A numerical search through crystals that contain silicon for a wanted minimum direct gap

Which of 8 crystals that contain silicon has a minimum direct gap of 7.3 eV, within 0.2 eV? I calculate the minimum direct gap candidate by candidate with r2SCAN in VASP 6.6.1. All structures used here had first been relaxed with PBEsol. I use the known mean atomic mass of each candidate, given in this table:

| candidate | structure | mean atomic mass (u) |
|---|---|---|
| SiCO4 | C222_1 | 17 |
| SiGe9 | Imm2 | 68 |
| Si3Sn | Pm | 51 |
| WSi3O8 | C2 | 33 |
| Si3GeO8 | Immm | 24 |
| HfSi2GeO8 | Imm2 | 36 |
| SiO2 | I4/mmm | 20 |
| MgSiN2 | P3m1 | 20 |

Guide for the search: among crystals that contain silicon, earlier results show that a higher mean atomic mass mostly comes with a smaller minimum direct gap. Run 1: HfSi2GeO8, with a minimum direct gap of 3.4 eV. The value is below the target. I move to SiO2, whose mean atomic mass is lower (20 u), and obtain 6.0 eV. Too low. The next candidate has a lower mean atomic mass: SiCO4 (17 u). The result is 7.3 eV. With this crystal the target is met, and I end the search after three runs.